**Finding the share of Si replaced by Ge that sets the mean nearest-neighbour distance of Si (diamond)**

We wish to know the share of Si replaced by Ge at which the mean nearest-neighbour distance of Si (diamond) comes to 2.37 Å, give or take 0.01 Å. Calculations with PBE, carried out in Quantum ESPRESSO 7.5, will settle the question. Only the settings 0, 37.5, 50, 87.5 and 100 % can be computed. Intermediate values are not available.

At 87.5 % the calculation gives 2.46 Å. We are above the target, but with only one point we cannot say which way to move. A run at 37.5 % gives 2.40 Å. Drawing a straight line through the two most recent results, we expect the target near 13 %. We therefore run at 0 %, the closest setting to hand, and obtain 2.37 Å. This is within the tolerance, so the search stops here.